We now ask at which share of Ag replaced by K the density of AgCl (rock salt) reaches 4.7 g/cm³, to within 0.2 g/cm³, and we answer this with calculations using PBEsol in VASP 6.6.1. The calculations, however, can be carried out only at 0, 25, 50, 75 and 100 %, so any answer has to come from among these settings.

At 0 %, the first calculation gives a value of 5.9 g/cm³. The first run was made at one end of the range of settings, and its value came out too high. Only settings on one side of it are left to try, so we turn next to 50 %, which gives 3.7 g/cm³.

If we draw a straight line through the last two results, it meets the target at roughly 27 %. We therefore run at 25 %, the closest setting available, and obtain 4.7 g/cm³. Since this is within the tolerance of the target, the search ends at this point.